LaHfNO2 (I2_12_12_1): effective hole mass as controlled by strain along [010] under uniaxial stress

The aim is to find the strain along [010] under uniaxial stress at which LaHfNO2 (I2_12_12_1) has an effective hole mass of 1.29 mₑ (tolerance 0.02 mₑ). Calculations were run with r2SCAN in the unnamed code. The available settings are limited to -2, -1, 0, +1 and +2 %.

The first run, at +2 %, gives 1.35 mₑ. The first run used a setting at one end of the available range, and its value was too high. Only settings on one side therefore remain, and the next is +1 %, which gives 1.25 mₑ. The search closes with no setting found. +1 % gives the closest result, 1.25 mₑ, and is one of the two neighbouring settings +1 % and +2 % whose results bracket 1.29 mₑ. Joining those results with a straight line gives about +1.4 % for the target.